Which share of Co replaced by Ir gives CoSn (P6/mmm) a Poisson's ratio of 0.2781 within 0.0010? Calculations with PBEsol in the unnamed code answer this. No settings other than 0, 33.3, 66.7 and 100 % can be run.

At 66.7 %, the first calculation yields 0.2857.

With the value too high and only one point so far, the next calculation is placed at 0 %, which yields 0.2674.

A straight line through the two latest results crosses the target at roughly 39 %. With 33.3 % as the nearest available setting, the run gives 0.2785.

With the result this close to 0.2781, within the tolerance, no further runs are needed. The search took three runs.